Let us find the strain along [100] under uniaxial stress at which Ga2InSb2P (Imm2) reaches a volume per atom of 27.53 Å³, to within 0.02 Å³. We try settings one at a time, calculating each with VASP at the PBEsol level. The available settings are limited to 0, +0.8, +1.6 and +2.4 %.

The first run, at 0 %, gives 27.41 Å³.

So far the result is too low. Here it helps that stretching a crystal usually gives it more volume. Following that, we move to +0.8 %, which gives 27.52 Å³.

We are within the tolerance now, and the search stops.